Crystals of two elements: selection by density

For 11 crystals of two elements, the question is which one reaches a density of 9.32 g/cm³ within 0.60 g/cm³. One candidate after another is calculated with r2SCAN, using the unnamed plane-wave code.

For all candidates, the mean atomic mass is known already, as listed here.

| candidate | mean atomic mass (u) |
|---|---|
| Ta8W (I4/mmm) | 181 |
| InAg5 (R32) | 109 |
| Ti3Ir (Pm-3n) | 84 |
| CaC2 (C2/m) | 21 |
| Na2In (I4/mcm) | 54 |
| Ta8Au (I4/mmm) | 183 |
| CuPt2 (CdI2 type) | 151 |
| V7Cu (Im-3m) | 53 |
| TaCr2 (P6_3/mmc) | 95 |
| CaGa2 (P6_3/mmc) | 60 |
| BaSi2 (Pnma) | 64 |

Among crystals of two elements, a higher mean atomic mass has mostly gone with a higher density in earlier results. The choice of candidate follows this. First in line is CaC2. Its calculated density is 2.20 g/cm³. Because the last result is too low, Ti3Ir is chosen next for its higher mean atomic mass, 84 u. It yields 8.95 g/cm³. Since its value falls within the tolerance, this crystal is the one sought.